In this example we search 15 crystals of space group Cm for one with a mean nearest-neighbour distance of 1.989 Å, within 0.030 Å. Each candidate's mean nearest-neighbour distance is calculated in turn with WC in SIESTA. The mean atomic mass is already known for all the candidates. It is listed below.

| candidate | mean atomic mass (u) |
|---|---|
| Ga5InSb3As3 | 87.8 |
| La2SiGeO7 | 44.6 |
| Zr2HfGeO8 | 46.8 |
| Ta2O5 | 63.1 |
| Mg3Cd3Se2S4 | 58.0 |
| Al2Ga3InAs5N | 63.9 |
| AlGa2As3 | 65.2 |
| Si7GeSn4 | 62.0 |
| ScAl3O6 | 22.2 |
| Ge3TeSeS | 76.1 |
| GaIn3As2P2 | 78.2 |
| Mg3CdSe2S2 | 50.9 |
| Ga5InSb3As2P | 84.1 |
| Ga4As3F3 | 56.1 |
| YAl2InO6 | 35.4 |

For crystals of space group Cm, earlier results suggest that the mean nearest-neighbour distance is mostly larger where the mean atomic mass is higher. This is our guide in choosing the next candidate.

The search starts with Ga4As3F3, for which we obtain 2.143 Å. Too high. Following the rule of thumb, we move to a lower mean atomic mass and try Zr2HfGeO8 (46.8 u), which gives 1.990 Å. This is within the tolerance, so this crystal is the one we were looking for.